Finding the biaxial strain in the (001) plane that gives Be2C (antifluorite) a target volume per atom

At what biaxial strain in the (001) plane does the volume per atom of Be2C (antifluorite) reach 6.773 Å³, within 0.020 Å³? We answer this with PBEsol calculations in ABINIT 10.8.3. Only -1.6, -0.8, 0, +0.8 and +1.6 % can be used as settings for the runs.

The first run, at 0 %, gives 6.670 Å³. So far the result is too low, and stretching a crystal usually gives it more volume. That points to +1.6 %, which gives 6.879 Å³.

The last two points, joined by a straight line, meet the target at about +0.79 %. We used +0.8 %, the nearest setting, which gives 6.774 Å³. This is close enough to 6.773 Å³, and the search ends after three runs.

All runs are collected in the following table, in the order in which they were performed.

```
strain (%)  volume per atom (Å³)
0                          6.670
1.6                        6.879
0.8                        6.774
```